# Tuning the density of La2O3 (P-3m1) through the biaxial strain in the (10-10) plane

The question here is at which biaxial strain in the (10-10) plane the density of La2O3 (P-3m1) reaches 6.81 g/cm³, within 0.01 g/cm³, and we answer it with LDA calculations in VASP 6.6.1. Now, runs can be done at -2.4, -1.2, 0, +1.2 and +2.4 %, but not at any other setting.

First we try 0 %. That gives 6.96 g/cm³.
What we have so far is too high. Physics helps here: stretching a crystal usually lowers its density. Following that, the next setting is +1.2 %, and it gives 6.88 g/cm³.
A straight line through the last two runs reaches the target at about +2.3 %. The nearest setting we can use is +2.4 %, and it gives 6.81 g/cm³.
So we have hit the target of 6.81 g/cm³ within the tolerance, and it took three runs in total.